# Screening crystals of three elements by effective electron mass

The task is to find which of 9 crystals of three elements has an effective electron mass of 0.116 mₑ, to within 0.010 mₑ. Calculations with revTPSS in VASP 6.6.1 give the effective electron mass of one candidate at a time.

The table below collects the minimum direct gap of every candidate, taken from earlier calculations.

| candidate | structure | minimum direct gap (eV) |
|---|---|---|
| VCu3S4 | P-43m | 1.4 |
| Al3Sb2As | P3m1 | 0.6 |
| InAlN2 | R3m | 0.3 |
| Ca2GeO4 | I4/mmm | 3.8 |
| Al2AsP | R3m | 2.2 |
| Sc3In2N5 | I4/mmm | 0.4 |
| SrZrO3 | cubic perovskite | 3.7 |
| Al3AsP2 | P3m1 | 2.5 |
| HfGeO4 | R-3m | 2.1 |

The choice follows a trend from earlier results for crystals of three elements: those with a larger minimum direct gap mostly have a larger effective electron mass.

For the first candidate, HfGeO4, the calculation gives 0.345 mₑ. Since the value is too high, the search moves to Al3Sb2As, whose minimum direct gap is smaller at 0.6 eV. Its result is 0.121 mₑ. The search therefore ends with this crystal, after two runs.